## Screening films with (001) faces that contain selenium for a target electron affinity

I want to find which of the 9 films with (001) faces that contain selenium reaches an electron affinity of 4.144 eV, within 0.100 eV. To answer this I calculate one candidate at a time with HSE06@PBE in GPAW. Structural relaxation was done separately, with r2SCAN, before the calculations reported here. From earlier calculations I already have the band gap of every candidate. They are listed here.

| candidate | crystal structure | film | band gap (eV) |
|---|---|---|---|
| RuSe2(001) | Pa-3 | 12.0 Å | 1.374 |
| PtSnSe(001) | P2_13 | 12.7 Å | 0.880 |
| MgSe(001) | rock salt | 8.2 Å | 2.751 |
| CaSe(001) | rock salt | 8.8 Å | 3.440 |
| LuAgSe2(001) | P2_12_12_1 | 13.4 Å | 2.295 |
| KHgSe(001) | C2/m | 7.2 Å | 1.504 |
| Cs2Se(001) | Pnma | 21.4 Å | 2.374 |
| Pb3TeSe2(001) | Immm | 19.8 Å | 0.641 |
| HfSe2(001) | P2_1/c | 6.6 Å | 2.275 |

Earlier results for films with (001) faces that contain selenium show that those with a larger band gap mostly have a smaller electron affinity. This relation guides the choice among the candidates.

I began with MgSe(001). Its electron affinity comes out as 3.168 eV.

Since the result is below the target, I picked a crystal with a smaller band gap: HfSe2(001), at 2.275 eV. It gives 4.320 eV.

From the last two runs, a straight line reaches the target at a band gap of about 2.348 eV. I took Cs2Se(001) (2.374 eV), the nearest one left, and got 1.080 eV.

That is too low, so the next candidate should have a smaller band gap. I chose LuAgSe2(001), whose band gap is 2.295 eV. It gives 4.152 eV.

This is the crystal I was looking for, so the search ends here.